### ScAl2InN4 (P3m1): minimum direct gap against pressure

Question: at which pressure does the minimum direct gap of ScAl2InN4 (P3m1) reach 1.64 eV, within 0.01 eV? Calculations with WC in FLEUR MaX-R8.1 answer it. The structures were relaxed beforehand with PBE, a different method. Runs are possible only at 0, 3, 6 and 9 GPa.

Starting at 9 GPa gives 1.68 eV.

Because the first run already sits at the end of the available range and its result is too high, the search continues on the one remaining side with 3 GPa, which yields 1.61 eV.

Drawing a straight line through the last two results puts the target near 5.6 GPa. The closest available setting is 6 GPa, which gives 1.64 eV.

This is within tolerance of the target, so the search ends.